The question addressed here is the biaxial strain in the (100) plane needed for the mean nearest-neighbour distance of BiI (C2/m) to reach 3.091 Å within 0.001 Å. It is answered by PBE+D3(BJ) calculations run in GPAW. Calculations are available only at 0, +0.8, +1.6 and +2.4 %.

The first run, at 0 %, gives 3.088 Å. It is known that stretching a crystal usually moves its atoms apart. Given a result that is too low, the search continued with +1.6 %, which gave 3.095 Å. A straight line through the previous two results crosses the target at about +0.69 %. Taking the nearest available setting, +0.8 %, yields 3.091 Å. The value falls within the tolerance, which ends the search after three runs.

For reference, the runs described above are listed below in the sequence in which they were made.

| strain (%) | mean nearest-neighbour distance (Å) |
|---|---|
| 0 | 3.088 |
| 1.6 | 3.095 |
| 0.8 | 3.091 |